Calculations with SevenNet-l3i5 in SevenNet 0.13.0 were used to determine the biaxial strain in the (0001) plane at which the volume per atom of AlFeBi2O6 (R-3) reaches 12.3 Å³, within 0.1 Å³. No settings other than -2, -1, 0, +1 and +2 % were considered in the calculations.

A first run is made at -1 %. It gives 11.7 Å³. The next run used 0 %, which gave 11.9 Å³. This setting was chosen on the side indicated by physics, since stretching a crystal usually gives it more volume and the preceding value was too low. A straight line through the last two runs reaches the target at about +2.0 %. The nearest available setting is +2 %, which gives 12.3 Å³. This value lies within the tolerance, so the search was concluded after three runs.

The runs are summarized in the following table in the order in which they were made.

```
strain (%)	volume per atom (Å³)
-1	11.7
0	11.9
2	12.3
```